## Selecting a crystal by maximum atomic spin moment from a set of crystals that contain platinum

We want to find, among 12 crystals that contain platinum, a crystal with a maximum atomic spin moment of 3.32 μB, allowing 0.06 μB either way. The maximum atomic spin moment is calculated one candidate after another with PBEsol in GPAW. Before these calculations, the structures were relaxed with PBE, a different method.

The table below lists, for each candidate, the density of states near the Fermi level obtained in earlier calculations.

| candidate | structure | DOS within 0.2 eV of the Fermi level (states/eV per atom) |
|---|---|---|
| Fe2Co3Pt3 | Pmmm | 0.901 |
| CoPd2Pt | Cm | 1.138 |
| MnGaPtOs | F-43m | 0.658 |
| MnFe4Pd3Pt2 | Pm | 0.726 |
| MnInPt | P6_3/mmc | 0.568 |
| NiPt | R-3m | 1.557 |
| Fe2NiPt | P2/m | 0.887 |
| CoNiPdPt | P4mm | 1.174 |
| FeNiPtMo | P4mm | 0.851 |
| FePdPt | P3m1 | 0.791 |
| FePtSb | P-62m | 1.259 |
| MnGaNiPt | F-43m | 0.624 |

For crystals that contain platinum, earlier results indicate that density of states near the Fermi level and maximum atomic spin moment mostly run against each other. A higher density of states near the Fermi level tends to mean a smaller value of maximum atomic spin moment, and we let this steer the search. For MnGaNiPt, our first candidate, the result is 3.48 μB. Since the result is too high, we choose MnGaPtOs, whose density of states near the Fermi level of 0.658 states/eV per atom is higher. The calculation gives 3.28 μB. We have therefore found the crystal we were looking for, after two runs in total.